To find which of 8 films that contain zinc has an ionisation energy of 3.772 eV within 0.080 eV, I calculated the candidates one by one using the unnamed plane-wave code at the PBEsol level.

Earlier calculations give the band gap for every candidate, as shown below.

```
candidate,crystal structure,film,band gap (eV)
SrZnCdAs2(11-20),P3m1,4.3 Å,1.1
ZnBeS2(11-20),R3m,5.4 Å,2.2
Zn4BeTe2Se3(100),Imm2,6.1 Å,1.3
Mg3Zn2CdO6(10-10),P31m,14.9 Å,1.6
Zn5TeSe2S2(010),Imm2,4.0 Å,1.9
NaScZn4N4(100),P2/m,17.3 Å,0.9
ZnMoO4(110),P2/c,10.8 Å,2.3
ZnCdSe2(11-20),R3m,6.2 Å,1.7
```

The choice was guided by earlier results for films that contain zinc, in which a larger band gap mostly came with a higher ionisation energy.

A first calculation for ZnBeS2(11-20) gave 6.267 eV.

This is too high, so I turned to a crystal with a smaller band gap: SrZnCdAs2(11-20), whose band gap is 1.1 eV. It gave 4.344 eV.

With the result too high, a smaller band gap was called for, and NaScZn4N4(100) (0.9 eV) came next, giving 3.801 eV.

With this result inside the tolerance, this crystal is the one sought, found after three runs.